Among 14 crystals with the wurtzite structure, one with a band gap of 7.767 eV, within 0.200 eV, was sought. Candidates were calculated one after another with PBE+D3, using CP2K 2026.2.

Values of mean nearest-neighbour distance from earlier calculations were available for all candidates and are given below.

| candidate | mean nearest-neighbour distance (Å) |
|---|---|
| LiF | 1.87 |
| BN | 1.56 |
| HgSe | 2.68 |
| GeSn | 2.69 |
| GaSb | 2.68 |
| ZnTe | 2.65 |
| InAs | 2.66 |
| LiBr | 2.50 |
| CdS | 2.55 |
| InP | 2.57 |
| LiCl | 2.35 |
| AlAs | 2.47 |
| LuS | 2.57 |
| GaN | 1.97 |

The choice of candidates followed earlier results for crystals with the wurtzite structure, in which a larger mean nearest-neighbour distance mostly came with a smaller band gap.

The search began with InAs, which gave 0.000 eV. Too low. The search moved to a smaller mean nearest-neighbour distance and chose LiF, at 1.87 Å, which gave 7.663 eV. The search ended here, since this was the crystal that had been sought.